### Which of the nitrogen-doped crystals that contain oxygen has the wanted substitution energy

Problem: which of the 13 nitrogen-doped crystals that contain oxygen has a substitution energy of 4.87 eV, to within 0.09 eV? The substitution energy is calculated with SevenNet-0 in SevenNet, one candidate at a time.

From earlier calculations, the changes in volume per atom of the candidates are as follows.

```
candidate   crystal structure                                                              defect  change in volume (%)
RuO2                 P4_2/mnm                                           N-doped, cell of 24 atoms                  0.55
SiPbO3       cubic perovskite                                           N-doped, cell of 40 atoms                 −0.44
Nb4O5                P4_2/nmc                                           N-doped, cell of 36 atoms                  0.03
Zn2Al3GaO8               R-3m                                           N-doped, cell of 28 atoms                  0.93
GaIn3O6                    R3                                           N-doped, cell of 40 atoms                  0.68
BaGeB2O6                  R-3                                           N-doped, cell of 40 atoms                  0.58
SrRuTeO6                 P312                                           N-doped, cell of 27 atoms                  0.72
Ta3NbO10                 Amm2                                           N-doped, cell of 28 atoms                  1.37
PtIrO4                P-42_1m                                           N-doped, cell of 24 atoms                  0.13
YNbSi2O8                  I-4                                           N-doped, cell of 24 atoms                  1.26
ZrGeO4                   F222  N-doped, +1.5% biaxial strain in the (110) plane, cell of 30 atoms                  0.31
YScTa2O8                   P2                                           N-doped, cell of 24 atoms                  1.29
Mg3Zn5O8                   Pm                                           N-doped, cell of 32 atoms                  0.09
```

For nitrogen-doped crystals that contain oxygen, earlier results show the substitution energy is mostly higher where the change in volume per atom is larger. That points the way. The calculation for N-doped YNbSi2O8, taken first, gives 4.43 eV. Too low, so N-doped Ta3NbO10 is tried next, with its larger change in volume per atom of 1.37 %. Result: 4.92 eV. We have found the crystal matching 4.87 eV, after two runs.